r2SCAN calculations in VASP 6.6.1 are used to find the pressure that gives Ti3V2N5 (R-3m) a mean nearest-neighbour distance of 2.062 Å. A result within 0.002 Å counts as a match. No setting other than 0, 5, 10, 15 and 20 GPa is open for a run.

The first run, at 0 GPa, gives 2.087 Å. The value so far is too high. It is known that pressure usually brings the atoms closer together. The next setting is therefore 5 GPa. It gives 2.076 Å.

The next setting comes from a straight line through the last two runs, which gives about 11.4 GPa. The nearest available choice is 10 GPa. The run there gives 2.066 Å. The last change moved the value the right way. Going further, to 15 GPa, gives 2.056 Å. The search ends without a match. The target of 2.062 Å falls between the results for the neighbouring settings 10 GPa and 15 GPa. Neither result is within the tolerance. The best is 10 GPa, with 2.066 Å. A straight line between them would reach the target at about 12.0 GPa.

The following table collects the runs discussed above, from first to last.

```
pressure (GPa)  mean nearest-neighbour distance (Å)
0                                             2.087
5                                             2.076
10                                            2.066
15                                            2.056
```